We searched for the biaxial strain in the (0001) plane that brought the in-plane stress of Ta4WC5 (R-3m) to 4.161 GPa, to within 0.900 GPa, using r2SCAN calculations in VASP. Only a fixed set of settings was available for the simulations: -1.5, -0.75, +0.75 and +1.5 %.

The search began at −1.5 %, which gave −9.710 GPa. The value so far was too low. Since more stretching needs more tensile stress, the next run used +0.75 %, which gave 4.539 GPa. With that, the target of 4.161 GPa was met, and the search stopped.